Solution: a crystal among crystals of space group I-4 that contain selenium with a set density

The task is to find, among 14 crystals of space group I-4 that contain selenium, one whose density is 5.9 g/cm³ to within 0.1 g/cm³. Each candidate is calculated separately with r2SCAN in GPAW. For all candidates, the mean atomic mass is known in advance:

| candidate | mean atomic mass (u) |
|---|---|
| Ga4Ge2SeS | 66.9 |
| NaAl2AgSe4 | 62.6 |
| Ga4SiGeSe2 | 67.2 |
| Ga2CdSe4 | 81.1 |
| Al2CdSe4 | 68.9 |
| GeSnSe4 | 84.5 |
| ZnAlGaSe4 | 68.3 |
| ZrSnSe4 | 87.6 |
| In2CdSe4 | 94.0 |
| Ga2CuAuSe4 | 89.5 |
| CaGa2Se4 | 70.8 |
| ZnCu2GeSe4 | 72.6 |
| SiSnSe4 | 77.1 |
| CdHg4Te4Se | 150.4 |

In crystals of space group I-4 that contain selenium, as earlier results show, the density is mostly higher where the mean atomic mass is higher. This points to which candidate to take.

The search starts with ZrSnSe4, which gives 4.5 g/cm³.

Since the value is too low, we choose In2CdSe4, whose mean atomic mass is higher, at 94.0 u. Its result is 5.3 g/cm³.

Too low. A higher mean atomic mass should help, so the next candidate is CdHg4Te4Se, with a mean atomic mass of 150.4 u. It gives 7.3 g/cm³.

Across three runs, no crystal was found that meets the requirement. The reasoning is as follows: the rule and the results gathered so far point to a mean atomic mass between 94.0 u and 150.4 u, but none of the candidates still untried has a value in that window. The closest result was obtained for In2CdSe4, namely 5.3 g/cm³.